# A search for a given elastic constant C12 among crystals that contain silver

Using UPET 0.3.1 with PET-OMat-S, candidates from 9 crystals that contain silver are calculated one by one until the elastic constant C12 matches 56.72 GPa within 4.00 GPa. For each candidate, the formation energy was obtained in earlier calculations. The values are collected here.

| candidate | structure | formation energy (eV/atom) |
|---|---|---|
| In4AgAu | P4/mmm | -0.150 |
| NiCu2Ag | R-3m | 0.124 |
| TiTaAg2 | P4/mmm | 0.221 |
| Cu2AgSn | F-43m | 0.118 |
| AgPtW6 | Pm-3 | 0.287 |
| CrFeCoAg | F-43m | 0.506 |
| ZnBe4Ag | F-43m | -0.006 |
| ScAgSe2 | P4/mmm | -0.952 |
| AlAgAu4 | P-6m2 | -0.147 |

Earlier results for crystals that contain silver show that those with a higher formation energy mostly have a higher elastic constant C12, and this guides the choice.

1. First, CrFeCoAg is calculated, giving 164.97 GPa.
2. That is too high, so the next candidate should have a lower formation energy: In4AgAu, with -0.150 eV/atom. It gives 31.73 GPa.
3. Taking a straight line through the last two points, the target falls at a formation energy of about -0.027 eV/atom. Nearest among the rest is ZnBe4Ag at -0.006 eV/atom, giving 57.23 GPa.

Here the search ends, since this is the crystal we wanted.